We now seek, among 8 crystals that contain carbon, a crystal with a mean nearest-neighbour distance of 2.232 Å, allowing 0.010 Å. The mean nearest-neighbour distance is obtained with r2SCAN in the unnamed plane-wave code for one candidate after another.

What we know in advance is the mean atomic mass of each candidate, shown in the table below.

| candidate | structure | mean atomic mass (u) |
|---|---|---|
| VSiC2 | P3m1 | 26 |
| ScGa3C3 | P6_3/mmc | 41 |
| CaMgC2O6 | R-3 | 18 |
| Ta2CN | Cmc2_1 | 97 |
| ZrTi2C | Cmmm | 50 |
| NbMo3CN3 | P3m1 | 54 |
| TiMo3CN3 | P3m1 | 49 |
| TiNb2CN2 | Amm2 | 46 |

The choice is guided by what earlier results show for crystals that contain carbon: a higher mean atomic mass usually comes with a larger mean nearest-neighbour distance.

Starting with NbMo3CN3, we find a mean nearest-neighbour distance of 2.182 Å. The result lies below the target. We therefore turn to a crystal with a higher mean atomic mass, namely Ta2CN (97 u), and obtain 2.233 Å. This crystal is therefore the one we were looking for.